At which biaxial strain in the (0001) plane does the density of Ni3Pt (R-3m) come to 13.164 g/cm³, within 0.030 g/cm³? We determine this with PBEsol in VASP. Calculations are possible at -2.25, -1.5, -0.75 and 0 % and at no intermediate or further settings.

The search begins at 0 %, where the result is 12.966 g/cm³. The current result is too low. It is known that stretching a crystal usually lowers its density. The search accordingly steps to -0.75 %, where the value becomes 13.090 g/cm³. A straight line through the last two runs reaches the target at about -1.20 %. The nearest available setting is -1.5 %, and it gives 13.218 g/cm³. The search ends without a match. Between -1.5 % and -0.75 % the results pass 13.164 g/cm³, but neither is close enough. The best of them is -1.5 %, which gives 13.218 g/cm³. Interpolating linearly between the two results gives roughly -1.18 % for the target.